Aim: a crystal among 9 crystals that contain indium with a net spin moment per atom of 1.257 μB, within 0.030 μB. Method: r2SCAN in VASP, one candidate at a time. For the structures, I used those obtained earlier by relaxation with PBE.

Known values of the density of states near the Fermi level, from earlier calculations, for each candidate:

| candidate | DOS within 0.2 eV of the Fermi level (states/eV per atom) |
|---|---|
| Sr2NdIn (Heusler) | 3.883 |
| TiIn (WC type) | 0.762 |
| AlInCoCu (P4mm) | 0.277 |
| InCo2Sb (P-6m2) | 0.542 |
| Ba2NdIn (Heusler) | 2.007 |
| MnAlInNi (P4/mmm) | 0.451 |
| InCo2Ni (I4/mmm) | 0.730 |
| Ca2NdIn (Heusler) | 3.579 |
| V6AlIn (Pm-3) | 1.090 |

In earlier results for crystals that contain indium, the ones with a higher density of states near the Fermi level have mostly shown a larger net spin moment per atom. This guides which candidate I try next.

Run 1: V6AlIn, with a net spin moment per atom of 0.471 μB. The last value is too low. I continue with Sr2NdIn, whose density of states near the Fermi level of 3.883 states/eV per atom is higher, and get 1.244 μB. This is the crystal sought. The search is complete.